## AlCu7Ag8 (P3m1): which strain along [11-20] under uniaxial stress gave the transverse strain we were after

We used UPET with PET-OMat-S to work out which strain along [11-20] under uniaxial stress gave AlCu7Ag8 (P3m1) a transverse strain of 0.558 %, allowing 0.050 % either way. Only the settings -1.5, -0.75, +0.75 and +1.5 % are admissible for the calculations.

We started at +1.5 % and got −0.561 %. At this point the value was too low. We knew that a crystal that is stretched in one direction usually shrinks across it, so we moved to −0.75 %, which gave 0.271 %. From the last two runs, a linear estimate gave about −1.53 %. We could not run exactly there, so we took −1.5 % and got 0.535 %. This result was close enough to the target of 0.558 %, and the search ended after three runs.

To keep track, we put all of those runs into one table, in the order we ran them.

| strain (%) | transverse strain (%) |
|---|---|
| 1.5 | −0.561 |
| −0.75 | 0.271 |
| −1.5 | 0.535 |